# Tuning the minimum direct gap of Ge3N4 (P6_3/m) by strain along [0001] under uniaxial stress

For Ge3N4 (P6_3/m), the strain along [0001] under uniaxial stress that gives a minimum direct gap of 1.808 eV, within 0.007 eV, is sought with BLYP+D3 calculations in SIESTA. The structures used here were relaxed with PBE in advance. Runs can be made at -2, -1, 0, +1 and +2 % and at no other settings.

The first run, at 0 %, gives 1.852 eV. One run cannot tell which way lowers the value. A run at -2 % gives 1.892 eV.

A straight line through the last two runs reaches the target at about +2.2 %. The nearest available setting, +2 %, gives 1.759 eV. One side of the target is at 0 %, the other at +2 %. The run at +1 %, between them, gives 1.811 eV. This is within tolerance. Result: 1.811 eV at +1 %, after four runs.